Search over strain along [0001] under uniaxial stress for a target density in BaTiO3 (R3m)

We search for the strain along [0001] under uniaxial stress at which the density of BaTiO3 (R3m) reaches 6.16 g/cm³ within 0.01 g/cm³, computing each run with PBEsol in VASP. Runs are possible only at -3, -1.5, 0, +1.5 and +3 %, and the search therefore stays within this set.

The first run, at +1.5 %, gives 5.95 g/cm³. The current value is too low. Since stretching a crystal usually lowers its density, the search moves to −1.5 %, which gives 6.09 g/cm³.

From a linear estimate through the last two points, the target lies at about −3.0 %. At the nearest setting, −3 %, we find 6.16 g/cm³. This lies within the tolerance, and the search ends after three runs.